## Lattice parameter a among crystals of the WC type

Among 10 crystals of the WC type, the target is a lattice parameter a of 3.0585 Å to within 0.0300 Å. Calculations use PBE in the unnamed code and treat one candidate at a time. The mean atomic mass of each candidate is already known and listed below.

| candidate | mean atomic mass (u) |
|---|---|
| HfAl | 102.74 |
| NbC | 52.46 |
| AlRu | 64.03 |
| MoN | 54.98 |
| AlCu | 45.26 |
| SiC | 20.05 |
| DyEr | 164.88 |
| MoC | 53.98 |
| AlRh | 64.95 |
| ErLu | 171.12 |

Among crystals of the WC type, a higher mean atomic mass has mostly gone with a larger lattice parameter a in earlier results, and the search uses this as a guide.

For MoC, the first candidate, the lattice parameter a comes out at 2.9155 Å. That is too low, so a crystal with a higher mean atomic mass comes next: AlRh, with a mean atomic mass of 64.95 u. It gives 2.9505 Å. From a straight line through the last two points, the target lies at a mean atomic mass of about 98.80 u, so HfAl, the nearest remaining candidate at 102.74 u, is next and gives 3.0621 Å. The search therefore ends: this is the crystal sought.